Finding the biaxial strain in the (0001) plane that gives Si3Ge3N8 (P-6) a set band gap

Goal: a band gap of 2.811 eV ± 0.030 eV for Si3Ge3N8 (P-6), by varying the biaxial strain in the (0001) plane. Calculations: PBEsol, Quantum ESPRESSO. The geometries come from an earlier relaxation with PBE. The available settings are -1.5, -0.75, 0, +0.75 and +1.5 %, and no others.

The first run, at 0 %, gives 2.957 eV. The value exceeds the target. A second run at −0.75 %, to find the direction, gives 3.098 eV. A straight line through the last two runs reaches the target near +0.78 %. The nearest available setting, +0.75 %, gives 2.791 eV. This matches 2.811 eV within the tolerance. The search ends after three runs.